We look for the pressure at which NiB (Cmcm) has a mean nearest-neighbour distance of 1.913 Å. A result within 0.001 Å of this counts as a match. All runs use PBEsol in the unnamed code. We cannot choose any setting we like here. The only ones we can run are 0, 3, 6, 9 and 12 GPa.

As a starting point we choose 0 GPa, and the calculation gives 1.934 Å. Let us use what we know from physics. The current value is too high, and pressure usually brings the atoms closer together. That points us toward 6 GPa, and the calculation gives 1.923 Å. A straight line through the last two runs reaches the target at about 11.5 GPa. The nearest setting available is 12 GPa, and it gives 1.913 Å. This is close enough to the target of 1.913 Å, so the search ends after three runs.